# Search for a target maximum zone-centre phonon frequency without LO shift among crystals of three elements

Aim: find which of 12 crystals of three elements reaches a maximum zone-centre phonon frequency without LO shift of 174.69 cm⁻¹, give or take 20.00 cm⁻¹. Method PBE, program Quantum ESPRESSO, one crystal at a time. Earlier calculations give the following volume per atom for the candidates:

| candidate | volume per atom (Å³) |
|---|---|
| KNiF3 (cubic perovskite) | 13.48 |
| GaAlSb2 (R3m) | 29.99 |
| YInN2 (P4/mmm) | 14.01 |
| WMoN2 (Pmm2) | 10.27 |
| CsNaF2 (R-3m) | 20.12 |
| Ag2BrCl (P4/nmm) | 23.58 |
| Ti2N2O (Cmc2_1) | 16.67 |
| Sc2InN3 (Immm) | 11.99 |
| Ga2SbP (P-4m2) | 25.19 |
| ZnCd3Se4 (P-43m) | 28.09 |
| CuBiO3 (R-3c) | 13.68 |
| Na3ICl2 (P-3m1) | 26.93 |

For crystals of three elements, earlier results suggest that the maximum zone-centre phonon frequency without LO shift is mostly lower where the volume per atom is larger. I pick candidates on that basis. The first crystal I calculate is CsNaF2, with a maximum zone-centre phonon frequency without LO shift of 253.94 cm⁻¹. Above target, so I go to Ag2BrCl, with a larger volume per atom of 23.58 Å³, and get 172.53 cm⁻¹. Done. Ag2BrCl reaches 172.53 cm⁻¹, close enough to 174.69 cm⁻¹, after two runs.